# The biaxial strain in the (001) plane at which LiC (Immm) reaches the wanted density

In this part we want to find the biaxial strain in the (001) plane at which the density of LiC (Immm) reaches 1.293 g/cm³, within 0.005 g/cm³. To answer this we ran calculations with PBE+D3(BJ) in SIESTA. The runs were limited to 0, +1.5, +3 and +4.5 %, so no other settings were available to us.

At 0 %, the result is 1.398 g/cm³. Since stretching a crystal usually lowers its density and our value was too high, it made sense to try +3 % next. That run gave 1.327 g/cm³. The linear estimate from the last two runs is about +4.4 %. We used +4.5 %, the nearest available setting, which gives 1.294 g/cm³. This is close enough to 1.293 g/cm³, and we are done after three runs.